In this example we search 13 point defects in crystals that contain indium for one with a defect formation energy of 6.900 eV, within 0.400 eV. Each candidate's defect formation energy is calculated in turn with PBE in Quantum ESPRESSO 7.5.

Earlier calculations provide the following values of the outward shift of the neighbours for the candidates.

```json
[
  {"candidate": "GaInCu2O4", "crystal structure": "P-3m1", "defect": "In vacancy, cell of 31 atoms", "mean outward shift of neighbours (Å)": 0.1},
  {"candidate": "InAlN2", "crystal structure": "R3m", "defect": "N vacancy (next to 1 Al), cell of 27 atoms", "mean outward shift of neighbours (Å)": 0.2},
  {"candidate": "GaIn5N6", "crystal structure": "P3m1", "defect": "In vacancy (site 2 of 5), cell of 35 atoms", "mean outward shift of neighbours (Å)": 0.2},
  {"candidate": "InHF2", "crystal structure": "P4/mmm", "defect": "F vacancy, cell of 31 atoms", "mean outward shift of neighbours (Å)": 0.1},
  {"candidate": "GaInAsN", "crystal structure": "R3m", "defect": "N vacancy, cell of 27 atoms", "mean outward shift of neighbours (Å)": -0.6},
  {"candidate": "AlIn3O6", "crystal structure": "R3", "defect": "In vacancy (site 1 of 3), cell of 39 atoms", "mean outward shift of neighbours (Å)": 0.2},
  {"candidate": "GaInO3", "crystal structure": "R32", "defect": "Ga-on-In antisite, cell of 40 atoms", "mean outward shift of neighbours (Å)": -0.1},
  {"candidate": "AlGa2InO6", "crystal structure": "Cm", "defect": "Ga vacancy (site 2 of 2), cell of 29 atoms", "mean outward shift of neighbours (Å)": 0.1},
  {"candidate": "YSc2In2N5", "crystal structure": "R3m", "defect": "Y-on-In antisite (site 1 of 2), cell of 30 atoms", "mean outward shift of neighbours (Å)": 0.0},
  {"candidate": "Ga3InN4", "crystal structure": "Pm", "defect": "Ga vacancy (site 3 of 3), cell of 31 atoms", "mean outward shift of neighbours (Å)": 0.3},
  {"candidate": "GaInP2", "crystal structure": "P-4m2", "defect": "In vacancy, cell of 31 atoms", "mean outward shift of neighbours (Å)": -0.2},
  {"candidate": "Y3Sc4InN8", "crystal structure": "Pm", "defect": "Y vacancy (site 3 of 3), cell of 31 atoms", "mean outward shift of neighbours (Å)": 0.1},
  {"candidate": "In2CS", "crystal structure": "R3m", "defect": "C vacancy, cell of 27 atoms", "mean outward shift of neighbours (Å)": 0.0}
]
```

Among point defects in crystals that contain indium, a larger outward shift of the neighbours has mostly gone with a higher defect formation energy in earlier results, and this helps us decide what to try next.

The first candidate is the N vacancy in InAlN2. Its defect formation energy comes out as 1.589 eV. Too low. Following the rule of thumb, we move to a larger outward shift of the neighbours and try the Ga vacancy in Ga3InN4 (0.3 Å), which gives 6.746 eV. This lies within the tolerance, so we have found our crystal after two runs.